The search varies the pressure until the minimum direct gap of KLiSn4Cl10 (I422) matches 2.832 eV within 0.008 eV, using revTPSS in VASP. The geometries rest on a prior relaxation with r2SCAN, a different method from the one used for the values. Only the settings 0, 1.5, 3 and 4.5 GPa are available for this search.

The initial setting is 0 GPa, and the result is 2.989 eV. The first result, from a setting at the end of the range, lies above the target. The remaining settings all lie on one side, and the search picks 1.5 GPa from them. This run returns 2.929 eV.

A linear estimate from the last two runs puts the target near 3.9 GPa. The run at 4.5 GPa, the closest setting available, gives 2.832 eV. With this result inside the tolerance, the search concludes after three runs.

All runs appear below in the sequence in which they were carried out.

```
pressure (GPa)  minimum direct gap (eV)
0                                 2.989
1.5                               2.929
4.5                               2.832
```